The question here is which of 17 crystals of three elements has a mean nearest-neighbour distance of 2.118 Å, within 0.030 Å. The mean nearest-neighbour distance is calculated with PBE in GPAW, one candidate at a time.

For each candidate, the mean atomic mass is known in advance, as listed here.

```
candidate	structure	mean atomic mass (u)
Cs2SnCl6	Fm-3m	66.36
MnFe4Co3	Cmmm	56.89
Pd2Pt4Si3	Amm2	119.71
ScIn2N3	Cmc2_1	52.77
Mg2PbP2	P-4m2	63.55
Zn2AgAu	Heusler	108.90
MnNi5Pt6	P4/mmm	126.57
MnCuHg2	P4/mmm	129.92
AlWMo	Imm2	102.26
ZnGeO2	P-4m2	42.50
SiGe2Sn	R3m	73.01
GaMo4Te8	F-43m	113.41
TiNb5C5	Cm	52.04
CaZn2Ga2	P4/nmm	62.06
Y4Sb2Se3	P-43m	92.90
CoNiF4	Cmmm	32.27
SrAgBi	P6_3/mmc	134.82
```

Since earlier results for crystals of three elements show that a higher mean atomic mass mostly goes with a larger mean nearest-neighbour distance, this trend serves as a guide in the search.

Starting with CaZn2Ga2, we obtain 2.677 Å. The value lies above the target, so the next candidate should have a lower mean atomic mass. We choose CoNiF4 (32.27 u) and obtain 2.029 Å. A straight line through the last two results puts the target at a mean atomic mass of about 36.36 u. Of the remaining candidates, ZnGeO2 comes nearest with 42.50 u, and it gives 2.066 Å. Following a straight line through the previous two results leads to a mean atomic mass of about 56.88 u, so the next candidate is MnFe4Co3, at 56.89 u. It gives 2.468 Å. The last two results, taken along a straight line, point to a mean atomic mass of about 44.36 u. Among those left, TiNb5C5 with 52.04 u is nearest, and it gives 2.131 Å. It matches the target of 2.118 Å, and the search stops with this crystal.